For Na2IrO3 (C2/m), I searched for the strain along [100] under uniaxial stress that gives a volume per atom of 11.769 Å³ within 0.007 Å³, using PBE in VASP. Only 0, +0.75, +1.5 and +2.25 % can be run, and nothing in between.

Starting at 0 % gives 11.748 Å³. The last value is too low, and stretching a crystal usually gives it more volume. The next setting is therefore +0.75 %, with a result of 11.783 Å³. Neither 0 % nor +0.75 % gets within the tolerance, although the two are neighbours and their results enclose 11.769 Å³. Closest: +0.75 % (11.783 Å³). If the value varied linearly between them, the target would be reached at about +0.45 %.